Which of 11 crystals of space group Cm that contain nitrogen has an estimated Vickers hardness of 21.31 GPa, within 1.00 GPa? The estimated Vickers hardness is calculated for one candidate at a time, with GFN1-xTB in tblite 0.8.0. Earlier calculations give the bulk modulus of each candidate. The table below lists them.

| candidate | bulk modulus (GPa) |
|---|---|
| B6PN5 | 317 |
| GaB3P2N2 | 158 |
| Al4In4P7N | 68 |
| Al4Ga4As5PN2 | 64 |
| B4PN3 | 287 |
| Al4Ga4P7N | 70 |
| AlB3P2N2 | 163 |
| GaIn3AsN3 | 65 |
| B6AsN5 | 299 |
| B3AsPN | 207 |
| B8P3N5 | 258 |

Earlier results for crystals of space group Cm that contain nitrogen suggest a rule. A higher bulk modulus mostly comes with a higher estimated Vickers hardness. Candidates were chosen with this in mind.

The first candidate is AlB3P2N2. Its estimated Vickers hardness is 14.22 GPa. This falls short of the target. B8P3N5 is chosen next, since its bulk modulus of 258 GPa is higher. The result is 31.89 GPa. From the last two results, a linear estimate gives a bulk modulus of about 201 GPa. The next candidate is B3AsPN, with 207 GPa. It gives 17.43 GPa. Of the values computed in three runs, the one for B3AsPN (17.43 GPa) came closest. By those results and the search rule, the wanted crystal should have a bulk modulus between 207 GPa and 258 GPa. No untried candidate falls there, so the search ends without a result.